### Selecting one of the crystals of space group Cm by density of states near the Fermi level

Which of 11 crystals of space group Cm has a density of states near the Fermi level of 0.39 states/eV per atom, within 0.01 states/eV per atom? I calculated the density of states near the Fermi level with LDA in FLEUR MaX-R8.1, one candidate at a time. Before the calculations, the crystal structures had been relaxed with PBE+D3(BJ).

For all candidates, the mean atomic mass was known beforehand. It is listed here.

\begin{tabular}{lr}
\hline
candidate & mean atomic mass (u) \\
\hline
Cd2SbPTe6 & 114 \\
NbMoSe4 & 84 \\
ReWS4 & 83 \\
NbWS4 & 67 \\
ZrSnSe2S2 & 72 \\
TaWS4 & 82 \\
TaMoS4 & 68 \\
TiSnSe3S & 73 \\
ZrMo2S6 & 53 \\
TiMoS4 & 45 \\
NbMoS4 & 53 \\
\hline
\end{tabular}

I relied on a trend seen in earlier results for crystals of space group Cm: where the mean atomic mass is higher, the density of states near the Fermi level mostly falls.

The first candidate is ReWS4, and its density of states near the Fermi level comes out as 0.42 states/eV per atom.

Since the result is too high, the next candidate has a higher mean atomic mass. I chose NbMoSe4 (84 u), which gives 0.56 states/eV per atom.

Here the result for NbMoSe4 went against the rule of thumb, away from the target. Since the mean atomic mass does not settle it, the search continues. Since the result is too high, the next candidate has a higher mean atomic mass. I chose Cd2SbPTe6 (114 u), which gives 0.39 states/eV per atom.

This crystal meets the target of 0.39 states/eV per atom, and I ended the search here.